ZnS (P6_3mc): matching a target density by adjusting the biaxial strain in the (0001) plane

We want to find the biaxial strain in the (0001) plane that brings the density of ZnS (P6_3mc) to 4.10 g/cm³, give or take 0.01 g/cm³, using PBE in GPAW. Runs can be done at -2.25, -1.5, -0.75 and 0 %, but not at any setting in between or beyond.

The first run, at 0 %, gives 4.02 g/cm³. The value we have is too low, and we know that stretching a crystal usually lowers its density. That points us to -1.5 %. This run gives 4.10 g/cm³. This result is close enough, so no further runs are needed.